The question is which of 9 crystals of space group P-4m2 that contain arsenic has a maximum zone-centre phonon frequency without LO shift of 581.6 cm⁻¹, within 10.0 cm⁻¹. The maximum zone-centre phonon frequency without LO shift is calculated for one candidate at a time with r2SCAN in VASP.

Here are the values of bulk modulus for the candidates, all from earlier calculations:

```
candidate   bulk modulus (GPa)
B2SbAs                     119
Al2SbAs                     65
AlGaIn2As4                  66
GaAlAs2                     75
AlInAs2                     67
B2AsP                      156
GaInAs2                     65
InBAs2                      83
GaBAs2                     100
```

The choice of candidates is guided by earlier results for crystals of space group P-4m2 that contain arsenic, in which a higher bulk modulus has mostly gone together with a higher maximum zone-centre phonon frequency without LO shift.

GaBAs2 was calculated first and gives a maximum zone-centre phonon frequency without LO shift of 614.8 cm⁻¹. As the result lies above the target, the search continues with InBAs2, where the bulk modulus is lower at 83 GPa, and obtains 581.8 cm⁻¹. This is the crystal we were looking for, so the search stops here.